## Searching among crystals of space group Cmmm that contain rhodium for a given formation energy

Which of 8 crystals of space group Cmmm that contain rhodium has a formation energy of −0.311 eV/atom, within 0.005 eV/atom? The formation energy is calculated with PBE in CP2K, one candidate at a time.

The mean nearest-neighbour distance of each candidate is known from earlier calculations and is listed below.

```
candidate   mean nearest-neighbour distance (Å)
RhIr3O8                                  1.9695
TiAl8CuRh2                               2.5880
YNi2Rh3                                  2.5807
Al8CoCuRh2                               2.5010
YNiRh4                                   2.6145
NbAl8CuRh2                               2.5926
TaAl8CuRh2                               2.5927
Al4CuRh                                  2.5420
```

Previous results for crystals of space group Cmmm that contain rhodium relate the two properties. Those with a larger mean nearest-neighbour distance mostly have a higher formation energy, and this directs the choice.

1. The calculation for YNi2Rh3, the first candidate, yields −0.318 eV/atom.
2. Since the value is too low, the search moves to a larger mean nearest-neighbour distance. TiAl8CuRh2, with 2.5880 Å, gives −0.352 eV/atom.
3. The rule of thumb fails for TiAl8CuRh2, whose result moved away from the target. The mean nearest-neighbour distance is therefore only a partial guide, and the search continues. To raise the value, a candidate with a larger mean nearest-neighbour distance is taken: TaAl8CuRh2, at 2.5927 Å. The result is −0.290 eV/atom.
4. A value above the target calls for a smaller mean nearest-neighbour distance. The choice is NbAl8CuRh2, whose mean nearest-neighbour distance is 2.5926 Å, and its result is −0.308 eV/atom.

This crystal is the one sought, and the search ends.